We search 13 crystals that contain lanthanum for one with a mean nearest-neighbour distance of 1.9758 Å, within 0.0090 Å. Each candidate is calculated separately with MACE-MPA-0+D3(BJ) in MACE 0.3.16. We already have the mean atomic mass for each crystal, listed below.

| candidate | structure | mean atomic mass (u) |
|---|---|---|
| La2LuAlO6 | C2/m | 57.58 |
| La2MgMnO6 | R-3 | 45.31 |
| LaScNb2O8 | C2 | 41.47 |
| La2ZnPbO6 | P4/mmm | 64.64 |
| SrLaZnSbO6 | F-43m | 50.97 |
| Ba2LaSbO6 | C2/m | 63.13 |
| LaAlCu2O4 | C2/m | 44.62 |
| LaAlO3 | I4/mcm | 42.78 |
| LaLuSe3 | Pnma | 110.16 |
| LaScIn2O6 | P-3m1 | 50.95 |
| LaY2ScO6 | Cm | 45.77 |
| LaNbO4 | C2/c | 49.30 |
| LaAlO3 | cubic perovskite | 42.78 |

Earlier results show a trend for crystals that contain lanthanum. A higher mean atomic mass usually comes with a larger mean nearest-neighbour distance. We choose candidates with this in mind.

We calculate LaY2ScO6 first and get 2.1957 Å. This is too high, so we pick a crystal with a lower mean atomic mass: LaScNb2O8, at 41.47 u. It gives 1.9754 Å. The result meets the target of 1.9758 Å, so this is our crystal.